A crystal with a surface energy of 2.950 J/m², within 0.100 J/m², was sought among 10 films that contain rhenium. The surface energy was calculated for one candidate after another with MACE-MPA-0 in MACE.

From earlier calculations, the following values of mean nearest-neighbour distance are available for the candidates:

| candidate | crystal structure | film | mean nearest-neighbour distance (Å) |
|---|---|---|---|
| TaReTe2S2(110) | Imm2 | 15.3 Å | 2.502 |
| CoReP(001) | Pnma | 10.1 Å | 2.213 |
| CoReSi2(001) | P2_1 | 14.0 Å | 2.362 |
| ReMo4(100) | C2/m | 19.1 Å | 2.656 |
| ReW3(010) | Immm | 6.6 Å | 2.700 |
| AgReO4(001) | I4_1/a | 8.7 Å | 1.871 |
| Li2IrReO6(11-20) | R-3 | 7.7 Å | 1.879 |
| HfRe2(10-10) | P6_3/mmc | 13.6 Å | 2.693 |
| HfReSi(10-10) | P-62m | 6.0 Å | 2.547 |
| NbReSi(10-10) | P-62m | 17.8 Å | 2.527 |

Among films that contain rhenium, earlier results indicate that the surface energy is mostly higher where the mean nearest-neighbour distance is larger. This served as a guide in the search.

For AgReO4(001), the first candidate, the surface energy came out as 0.247 J/m². Too low a result was obtained, and the next candidate, ReMo4(100), was picked for its larger mean nearest-neighbour distance of 2.656 Å. Its result is 2.959 J/m². With this value the target of 2.950 J/m² is reached within the tolerance, and this crystal was taken as the answer after two runs.